### Locating the biaxial strain in the (001) plane at which WMoS4 (Pm) reaches a set effective hole mass

For WMoS4 (Pm), we look for the biaxial strain in the (001) plane at which the effective hole mass equals 0.634 mₑ to within 0.004 mₑ. Each run uses LDA in GPAW. Before these calculations, all structures were relaxed with a different method, PBE+D3(BJ). Only the settings 0, +0.75, +1.5 and +2.25 % can be computed, and the search is restricted to them.

At 0 %, the first result is 0.666 mₑ. Run one was made at the edge of the available settings. Its value was too high, which leaves settings on one side only. Setting +1.5 % comes next and gives 0.607 mₑ. From the last two runs, a linear estimate gives +0.81 %. At +0.75 %, the closest available setting, the result is 0.634 mₑ. With this, the target is met and the search is complete.